Search for the biaxial strain in the (010) plane that gives WMo3S8 (Pmm2) a target density

At which biaxial strain in the (010) plane does WMo3S8 (Pmm2) have a density of 5.827 g/cm³? A deviation of up to 0.010 g/cm³ is accepted. The search uses CHGNet 0.3.0+D3(BJ) calculations run in the chgnet package. Calculations can be performed at -1.6, -0.8, 0, +0.8 and +1.6 % and at no other setting.

The first run is made at 0 %. It gives 5.742 g/cm³. The current value is too low. It is known that stretching a crystal usually lowers its density. The next setting is chosen on that basis. The run uses -0.8 %. It gives 5.798 g/cm³. The target is still ahead in the same direction. The run at -1.6 % gives 5.851 g/cm³. The search ends without a match. The target, 5.827 g/cm³, falls between the results for -1.6 % and -0.8 %. These two settings are adjacent. Neither lies within the tolerance. The best result is 5.851 g/cm³, obtained with -1.6 %. Interpolating linearly gives about -1.24 %.